Finding a target electron affinity among sheets that contain chlorine

In this part I wanted to find out which of 8 sheets that contain chlorine has an electron affinity of 1.769 eV, within 0.100 eV. I calculated the electron affinity for one candidate at a time with HSE06@PBE in GPAW 26.7.0. Before these calculations, I had relaxed the crystal structures with rev-vdW-DF2.

From earlier calculations, I already knew the band gap of each candidate. These values are listed here:

| candidate | form | band gap (eV) |
|---|---|---|
| Ag2ReCl6 | single layer | 2.51 |
| CaCl2 | 3 layers | 7.11 |
| Ge2NCl | single layer | 1.43 |
| MgCl2 | 4 layers | 7.03 |
| WCl2O2 | 2 layers | 3.29 |
| PbCl2 | parallel, Cl over a deeper Cl | 3.86 |
| CdSnCl4 | 2 layers | 3.85 |
| GeSnPCl | single layer | 1.55 |

I chose the next candidate based on earlier results for sheets that contain chlorine, where a larger band gap usually comes with a smaller electron affinity.

1. My first calculation was for PbCl2, with a result of 4.075 eV.
2. Since the result was above the target, I moved to a larger band gap and tried CaCl2 (7.11 eV), which gave 1.810 eV.

So this is the crystal I was searching for, and I stopped at this point.